Using PBEsol in Quantum ESPRESSO 7.5, we vary the strain along [0001] under uniaxial stress for GaIn5P6 (P3m1) until its band gap comes to 0.468 eV, within 0.002 eV. We can run the calculations at -1.5, -0.75, 0, +0.75 and +1.5 %, and at no other settings.

The first run, at 0 %, gives 0.448 eV. Too low so far, and with one point the direction is unknown. The run at +0.75 % gives 0.423 eV. A straight line through the two latest results hits the target at about -0.60 %. The closest setting is -0.75 %, with a result of 0.469 eV. This is within the tolerance, so the search ends here.